A target transverse speed of sound among crystals of space group P-43m

Among 15 crystals of space group P-43m, one with a transverse speed of sound of 1.6 km/s, within 0.2 km/s, is wanted. Calculations with GFN1-xTB in tblite treat one candidate at a time.

For each candidate, the mean atomic mass is known in advance, as listed below.

```
candidate  mean atomic mass (u)
B4PN3                        15
B4P3N                        19
B4AsN3                       20
Si5Ge3                       45
B4As3P                       37
Ag4BrCl3                     77
SiGe4Sn3                     84
Ge7Sn                        78
AlB3P4                       23
In4AsN3                      72
Si3Ge4Sn                     62
SiGe3C4                      37
Ga3BAs4                      65
Ti4GeC3                      38
SiGe7                        67
```

Among crystals of space group P-43m, a higher mean atomic mass has in earlier results mostly gone together with a lower transverse speed of sound. The search draws on this tendency.

1. The search starts with Ag4BrCl3. The result is 1.1 km/s.
2. Since the value is too low, the next candidate should have a lower mean atomic mass. For In4AsN3 (72 u), the result is 1.6 km/s.

This value is close enough to the target of 1.6 km/s. The search among the crystals ends here.